Finding the biaxial strain in the (010) plane that gives Co13Rh3 (Cmm2) a wanted in-plane stress

We want the in-plane stress of Co13Rh3 (Cmm2) to be -3.653 GPa, within 0.700 GPa, and vary the biaxial strain in the (010) plane to get there. The calculations use SevenNet-0 in SevenNet. The available settings are -2, -1, +1 and +2 %. Runs at other values are not possible.

We start at +1 % and obtain 3.378 GPa. Current value: too high. Because more stretching needs more tensile stress, the search moves toward -1 %. Result: -3.837 GPa. The result falls within the tolerance. No further runs are needed. Between the runs, an interpolation puts the exact value of -3.653 GPa at about -0.95 %.